### Search for a target density among crystals that contain tellurium

The search seeks, among 15 crystals that contain tellurium, one with a density of 3.9 g/cm³ to within 0.2 g/cm³, calculating each candidate in turn with PBE in VASP 6.6.1.

Each candidate's mean atomic mass, known in advance, is given below.

| candidate | mean atomic mass (u) |
|---|---|
| SiTeS (P4/mmm) | 63 |
| ZnCd2Te3 (R-3m) | 112 |
| Mo5Te (P6/mmm) | 101 |
| LuWTe4 (F-43m) | 145 |
| Be5Te2 (P1) | 43 |
| GeSb2Te4 (R3m) | 118 |
| Be3Te2Se (P-4m2) | 60 |
| ZnCd2Te2S (P4/mmm) | 96 |
| Tl2Cu2GeTe (R-3m) | 123 |
| NaTlTe2 (P-4m2) | 121 |
| Mg5Te2 (P-6m2) | 54 |
| Mg3Te2O (I4/mmm) | 57 |
| TeS2 (I4_1/amd) | 64 |
| Mg3CdTe4 (P-3m1) | 87 |
| BeTe3 (Fm-3m) | 98 |

The choice is guided by earlier results for crystals that contain tellurium, in which the density is mostly higher where the mean atomic mass is higher. For SiTeS, the first candidate, the density comes out as 4.8 g/cm³. The value is too high. Mg5Te2 is calculated next, because its mean atomic mass of 54 u is lower. The result is 3.0 g/cm³. A straight line through the last two results puts the target at a mean atomic mass of about 58 u. Of those left, Mg3Te2O comes nearest (57 u) and gives 3.6 g/cm³. Since the value is too low, Be3Te2Se follows, with its higher mean atomic mass of 60 u. The result is 3.8 g/cm³. This crystal meets the criterion, and the search concludes after four runs.